The task here is to pick out, from 12 films that contain magnesium, one with an ionisation energy of 5.460 eV to within 0.100 eV. The ionisation energy is calculated one crystal after another, using PBE in VASP.

We already have the band gap for all candidates from earlier calculations:

| candidate | crystal structure | film | band gap (eV) |
|---|---|---|---|
| Mg2Zn2HgTe5(11-20) | R3m | 9.1 Å | 1.5 |
| MgHgTeSe(11-20) | R3m | 9.0 Å | 1.4 |
| Sr2MgZnP2F2(100) | – | 8 Å, Mg at the surface | 0.8 |
| MgF2(100) | rutile | 4.7 Å | 6.4 |
| MgZn3Se2S2(11-20) | P3m1 | 8.0 Å | 2.3 |
| MgTi2O5(001) | Cmcm | 10.1 Å | 2.2 |
| MgMnS2(010) | Cm | 7.3 Å | 0.6 |
| KMgAs(100) | P4/nmm | 11.4 Å | 0.8 |
| MgSiO3(001) | C2/m | 16.7 Å | 2.7 |
| NaMgAs(001) | P4/nmm | 14.4 Å | 1.0 |
| Mg2ZnCdO4(110) | P4mm | 4.4 Å | 1.4 |
| Mg2Zn3O5(100) | C2/m | 3.4 Å | 0.7 |

For films that contain magnesium, previous results show the ionisation energy is mostly higher where the band gap is larger. We use this to pick the next candidate.

1. First candidate: MgMnS2(010). Its ionisation energy comes out at 5.087 eV.
2. Too low. Going to a larger band gap, I picked NaMgAs(001) (1.0 eV), which gives 3.000 eV.
3. Against the rule of thumb, NaMgAs(001) moved away from the target. Band gap is a guide, not the whole story. A larger band gap should raise the value, so we try MgSiO3(001) (2.7 eV) and find 6.028 eV.
4. A linear estimate from the two most recent results suggests a band gap of approximately 2.4 eV. The nearest remaining candidate is MgZn3Se2S2(11-20), with 2.3 eV, which yields 5.972 eV.
5. Too high. Going to a smaller band gap, I picked MgTi2O5(001) (2.2 eV), which gives 6.112 eV.
6. With MgTi2O5(001), the result moved off target despite its band gap. The search goes on. As the result is too high, Mg2Zn2HgTe5(11-20) is taken next, its band gap of 1.5 eV being smaller. The calculation gives 5.415 eV.

This result fits, so this crystal is the answer and the search ends.